For Al4Sb3P (P-4m2), the task is to find the shear strain between [001] and [110] at which the minimum direct gap equals 0.70 eV to within 0.01 eV. The runs below are PBEsol calculations done in VASP. Keep in mind that the settings are fixed in advance. Only 0, +1.5, +3 and +4.5 % can be used.

The first run, at 0 %, gives 0.72 eV.

The first run used a setting at one end of the range, and its value came out too high. Only settings on one side remain, so the next run uses +3 %. It gives 0.66 eV.

If we draw a straight line through the last two results, it meets the target at roughly +1.0 %. We use the closest setting, +1.5 %, and obtain 0.70 eV.

That is close enough to 0.70 eV, and no further runs are needed.